This entry searches 17 films with (010) faces for one whose electron affinity is 1.30 eV to within 0.10 eV. Candidates are calculated one after another with PBE, using CP2K 2026.2. The table below lists the band gap for each candidate, taken from earlier calculations.

```
candidate        crystal structure                     film  band gap (eV)
GaAlN2(010)                 Pmc2_1                    5.5 Å           2.18
TiGeO4(010)                   Cmmm                    9.8 Å           0.63
Li2PdO2(010)                  Immm                    7.6 Å           0.83
Nb2O5(010)                    Pmmn                    6.4 Å           1.98
La2S2O(010)                   Pnma                    8.2 Å           2.23
AlGaSe3(010)                    Cc                   10.3 Å           1.70
ZrHfSe2O2(010)                   –   7 Å, Se at the surface           0.23
Ba2Sn(010)                    Pnma                   11.4 Å           0.20
Sr2ZnWO6(010)               P2_1/c                   11.2 Å           2.38
Li2ZrO3(010)                  C2/c                    4.5 Å           1.79
ZrHfO4(010)                   Pmmn                    3.6 Å           3.74
La2LuYO6(010)                   Cm                    7.6 Å           2.78
AlGaIn2Sb4(010)                 Cm                    4.5 Å           1.12
ScAlGaN3(010)                 Imm2                    8.8 Å           1.96
BaSnS2(010)                      –  12 Å, Ba at the surface           1.82
Ag4GeCS6(010)                   Cm                    5.9 Å           0.82
Ge5Te3SeS(010)                  Cm                    6.2 Å           0.77
```

Earlier results for films with (010) faces show that those with a larger band gap mostly have a smaller electron affinity, and this guides the choice of candidates.

The crystal Li2PdO2(010) comes first, and its electron affinity turns out to be 3.31 eV. That is too high, so a crystal with a larger band gap is chosen next: La2S2O(010), whose band gap is 2.23 eV. It gives 2.12 eV. A linear estimate through the previous two points places the target at a band gap near 3.19 eV. Of the untried candidates, La2LuYO6(010) with 2.78 eV lies closest and comes out at 1.25 eV. With this the result falls inside the tolerance, which identifies the crystal that was looked for.